At which biaxial strain in the (001) plane does the density of FeCoNi2 (Pmmm) reach 8.89 g/cm³, within 0.02 g/cm³? Calculations with EAM in LAMMPS are used to find out. For this, the options are -3, -2, -1 and 0 %, with nothing outside that list.

The search opens with a run at −1 %. The result is 8.78 g/cm³. So far the result is too low, and stretching a crystal usually lowers its density. That points to −3 %, and the run there gives 8.99 g/cm³. A straight line through the last two runs reaches the target at about −2.0 %. The nearest available setting is −2 %, which gives 8.89 g/cm³. That falls within tolerance, which finishes the search in three runs.